Among 15 crystals of space group P-4m2 that contain oxygen, a crystal is sought with a band gap of 4.6 eV, within a tolerance of 0.2 eV. The band gap of each candidate is calculated in turn with r2SCAN, using the unnamed plane-wave code. The mean atomic mass of each candidate, already known, is listed in the following table.

```
candidate     mean atomic mass (u)
Ba3Ca3GaBiO2                  84.3
Zn3CdO4                       46.6
TiTaO4                        48.8
ZnSnO2                        54.0
HfTiO4                        48.4
HfTi3O8                       37.5
LaNbO4                        49.3
ZrSi3O8                       25.3
YTaO4                         55.6
Lu2O3                         79.6
Gd2O3                         72.5
NbGaO4                        37.8
TiSi3O8                       21.7
Al2O3                         20.4
Si3SnO8                       27.6
```

In earlier results for crystals of space group P-4m2 that contain oxygen, the mean atomic mass and the band gap mostly move in opposite directions, those with a higher mean atomic mass having a smaller band gap. This serves as a guide to the choice.

For Lu2O3, the first candidate, the calculation yields 1.6 eV. Being too low, this value points to a crystal with a lower mean atomic mass. HfTiO4, with 48.4 u, is calculated next and gives 2.8 eV. To raise the result, the search moves to a lower mean atomic mass, selecting Si3SnO8 (27.6 u). The value obtained is 4.3 eV. A linear estimate from the last two results suggests a mean atomic mass of roughly 23.4 u. Among the candidates left, TiSi3O8 (21.7 u) is nearest, and its calculation yields 4.7 eV. Accordingly, this is the crystal that was looked for, and no further candidates need be examined.